# Finding a crystal with a set shear modulus among crystals of space group Cm that contain germanium

Among 14 crystals of space group Cm that contain germanium, we look for one with a shear modulus of 64.73 GPa, within 5.00 GPa. The shear modulus is calculated with r2SCAN in the unnamed plane-wave code for one candidate after another.

Earlier calculations give the following values of volume per atom for the candidates.

```
candidate   volume per atom (Å³)
Si7Ge3SnC5                 14.53
In2SiGeO7                  12.45
SiGe                       21.35
Y2SiGeO7                   13.56
Si6GeSn                    21.98
SiGe6Sn4C                  24.00
Si7Ge4C                    19.06
Si2Ge4SnPb                 25.30
Cu2GeSe3                   21.79
V2Mo2Si7Ge                 13.20
Si7Ge4Sn                   22.01
Cu4SiGeTe6                 26.43
VMoSiGe3                   14.32
Li2GeSe3                   24.02
```

To choose the next candidate, we use a trend seen in earlier results for crystals of space group Cm that contain germanium: where the volume per atom is larger, the shear modulus is mostly lower. First we calculate Cu2GeSe3 and find 17.63 GPa. The result is below the target. We therefore try Si7Ge3SnC5, with a smaller volume per atom of 14.53 Å³, and obtain 78.86 GPa. This is too high, so we turn to a crystal with a larger volume per atom: Si7Ge4C, whose volume per atom is 19.06 Å³. It gives 66.40 GPa. The search is finished, since this crystal comes close enough to 64.73 GPa. It took three runs.